## Finding the biaxial strain in the (0001) plane that gives CdBr2 (R-3m) the wanted minimum direct gap

The aim is to locate the biaxial strain in the (0001) plane for which CdBr2 (R-3m) has a minimum direct gap of 3.21 eV, accurate to 0.02 eV, and GPAW calculations at the r2SCAN+D3(BJ) level serve this purpose. All crystals were first relaxed at the rev-vdW-DF2 level, and these structures were then used throughout. Because runs can be performed only at -1.2, 0, +1.2 and +2.4 %, the discussion that follows is confined to these settings.

The opening run is made at 0 % and returns 3.52 eV.

This value is too high, and since a single run cannot show which direction to take, a second run is made at +2.4 %, giving 3.21 eV.

The result is therefore close enough to the target, and the search concluded after two runs.